The density of states at the Fermi level of crystals that contain niobium and the search for a target value

This part of the report searches 14 crystals that contain niobium for one with a density of states at the Fermi level of 0.83 states/eV per atom, within 0.06 states/eV per atom, and the density of states at the Fermi level of each candidate is calculated in turn with PBEsol in FLEUR. The geometries were not relaxed as part of these calculations, but had been relaxed beforehand with PBE.

For each candidate, the mean atomic mass is already known, as shown in the table below.

\begin{tabular}{lr}
\hline
candidate & mean atomic mass (u) \\
\hline
NbC (rock salt) & 52 \\
NbVSi2 (Cmmm) & 50 \\
TiNbMo2 (Heusler) & 83 \\
ZrNbCu2 (Pmma) & 78 \\
Ta3NbC4 (Pm-3m) & 85 \\
ZrNb2 (Fmmm) & 92 \\
TaNb (Cmmm) & 137 \\
Ba2TiNbO6 (P4/mmm) & 51 \\
NbAlMo2 (Heusler) & 78 \\
NbNiMo2 (Heusler) & 86 \\
NbN (rock salt) & 53 \\
NbMo (Cmmm) & 94 \\
NbN (wurtzite) & 53 \\
NbN (WC type) & 53 \\
\hline
\end{tabular}

The choice of candidates was guided by earlier results for crystals that contain niobium, which show that those with a higher mean atomic mass mostly have a higher density of states at the Fermi level as well.

I started with ZrNb2, and its density of states at the Fermi level comes out as 1.59 states/eV per atom. This is too high, so the next candidate should have a lower mean atomic mass: NbN (rock salt), with a mean atomic mass of 53 u, which gives 0.43 states/eV per atom. Because the last result is too low, NbAlMo2 was taken next, as its mean atomic mass of 78 u is higher, and the calculation gives 0.87 states/eV per atom. That is within the tolerance, which identifies this crystal as the one being searched for.